### Matching a wanted bulk modulus within a set of crystals that contain aluminium

The target is a bulk modulus of 56.7 GPa, within 5.0 GPa. There are 14 crystals that contain aluminium to choose from. Each is calculated in turn with SevenNet-0+D3(BJ) in SevenNet 0.13.0.

For each candidate, earlier calculations provide the formation energy. These values are given in the table.

```json
[
  {"candidate": "LuScAl2O6 (P2_1/c)", "formation energy (eV/atom)": -3.2419},
  {"candidate": "Lu2AlGaO6 (R3)", "formation energy (eV/atom)": -3.0639},
  {"candidate": "ScAl2GaO6 (R3)", "formation energy (eV/atom)": -2.9383},
  {"candidate": "Y3ScAl4In4N12 (P3m1)", "formation energy (eV/atom)": -0.9221},
  {"candidate": "Al3GaB2P6 (Pm)", "formation energy (eV/atom)": -0.3164},
  {"candidate": "AlGa4InAs6 (Cm)", "formation energy (eV/atom)": -0.3057},
  {"candidate": "ScAl2GaN4 (P-42m)", "formation energy (eV/atom)": -1.3033},
  {"candidate": "Y2AlGaO6 (R3)", "formation energy (eV/atom)": -3.1066},
  {"candidate": "AlGa4As4P (R3m)", "formation energy (eV/atom)": -0.3539},
  {"candidate": "ZnAlGaSiAs4 (I-4)", "formation energy (eV/atom)": -0.2640},
  {"candidate": "YAl2GaN4 (P-42m)", "formation energy (eV/atom)": -1.1358},
  {"candidate": "Al5Sb4As (Imm2)", "formation energy (eV/atom)": -0.1567},
  {"candidate": "Al4GaSb2P3 (R3m)", "formation energy (eV/atom)": -0.3046},
  {"candidate": "La2LuAlO6 (R-3)", "formation energy (eV/atom)": -3.5311}
]
```

We choose candidates using a trend in earlier results for crystals that contain aluminium. In these, the bulk modulus is mostly lower when the formation energy is higher. The search begins with Y2AlGaO6. Its bulk modulus is 147.9 GPa. The result is above the target. The next choice is Y3ScAl4In4N12, with a higher formation energy of -0.9221 eV/atom. It gives 177.9 GPa. This goes against the rule of thumb. Y3ScAl4In4N12 moved the result away from the target, so other factors besides the formation energy matter. The search continues. Since the value is too high, we move to a higher formation energy. The candidate is ZnAlGaSiAs4 (-0.2640 eV/atom), which gives 67.2 GPa. A straight line through the last two points suggests a formation energy of about -0.2016 eV/atom. The candidate left that comes nearest is Al5Sb4As, with -0.1567 eV/atom. It gives 57.9 GPa. The result is close enough to the target of 56.7 GPa. This crystal is the answer, found after four runs.